Aim: find the share of Al replaced by Cd at which ScAlN2 (P3m1) has a maximum gap near the Fermi level of 2.8 eV, within 0.1 eV. Calculations with PBE in VASP 6.6.1. Runs can be set up at 0, 11.11, 16.67 and 25 %. Intermediate settings are not possible.

At 25 % the first run gives 1.4 eV. The starting setting was the end of the available range, and its value was too low. The search can move in one direction only. Next: 11.11 %, giving 2.6 eV. Not yet far enough. Continuing in the same direction to 0 % gives 3.1 eV. Search ended without a match. The results for 0 % and 11.11 %, which are neighbouring settings, lie on either side of 2.8 eV, both outside tolerance. 11.11 % is closest at 2.6 eV. Interpolated setting for the target: about 6.7 %.